# Screening of crystals of the NiAs type for a target Fermi velocity

Calculations with LDA in FLEUR MaX-R8.1 are made, candidate by candidate, to find which of 12 crystals of the NiAs type reaches a Fermi velocity of 8.231 ×10⁵ m/s within 0.200 ×10⁵ m/s. The crystal structures had been relaxed beforehand with PBEsol. For every candidate, the mean atomic mass is available in advance, as listed here.

| candidate | mean atomic mass (u) |
|---|---|
| VN | 32.5 |
| CrSe | 65.5 |
| MnSi | 41.5 |
| AlP | 29.0 |
| TiSb | 84.8 |
| LiAu | 102.0 |
| PtBi | 202.0 |
| ZnPt | 130.2 |
| IrSn | 155.5 |
| CoAs | 66.9 |
| AuSn | 157.8 |
| CrTe | 89.8 |

Earlier results for crystals of the NiAs type show that those with a higher mean atomic mass mostly have a higher Fermi velocity. For crystals of the NiAs type, this is used to guide the choice. The Fermi velocity of PtBi, taken first, comes out as 9.004 ×10⁵ m/s. A lower mean atomic mass is sought because the last value is too high. The candidate AuSn (157.8 u) is taken and gives 11.531 ×10⁵ m/s. For AuSn, the result departs from the target, against the expected tendency. This shows that more than the mean atomic mass is involved. The search proceeds. With the result too high, LiAu is calculated next, as its mean atomic mass of 102.0 u is lower. The value obtained is 8.241 ×10⁵ m/s. The crystal sought is thereby found, and no further candidates are examined.